### A search among crystals of space group I-42m that contain arsenic for a specified density

Which of 8 crystals of space group I-42m that contain arsenic has a density of 5.451 g/cm³, within 0.030 g/cm³? The density is calculated for one candidate at a time with PBEsol in SIESTA. Each candidate is listed below together with its known mean atomic mass.

| candidate | mean atomic mass (u) |
|---|---|
| Ag3AsSe4 | 89 |
| In2CdGeAs4 | 89 |
| Cu3AsSe4 | 73 |
| Ga2CdSiAs4 | 72 |
| Ga2CdGeAs4 | 78 |
| Au3AsSe4 | 123 |
| Ga2CdPbAs4 | 95 |
| Ga2CdSnAs4 | 84 |

Previous calculations on crystals of space group I-42m that contain arsenic show that a higher density is mostly found together with a higher mean atomic mass. The next candidate is chosen with this in mind. Ga2CdSiAs4 is calculated first. Its density is 5.127 g/cm³. Since the value falls short of the target, the next candidate has a higher mean atomic mass. This is Ga2CdGeAs4 (78 u), which yields 5.362 g/cm³. From the last two results, a straight line indicates a mean atomic mass of roughly 80 u. Ga2CdSnAs4, whose mean atomic mass of 84 u is nearest among those left, gives 5.446 g/cm³. This crystal therefore meets the requirement, and the search concludes after three runs.